To answer at which biaxial strain in the (001) plane the band gap of Li2HClO (Pnma) reaches 6.93 eV within 0.01 eV, runs with HSE06@PBE in GPAW 26.7.0 are carried out. Prior to the calculations reported here, each structure was relaxed with PBEsol. Within this work, runs are possible at -1.2, 0, +1.2 and +2.4 % and at no other settings.

At 0 %, the first run yields 6.97 eV. One run does not reveal in which direction a lower value lies, so a second run is made at +1.2 %. The result is 6.93 eV. With this value inside the tolerance, the search is complete after two runs.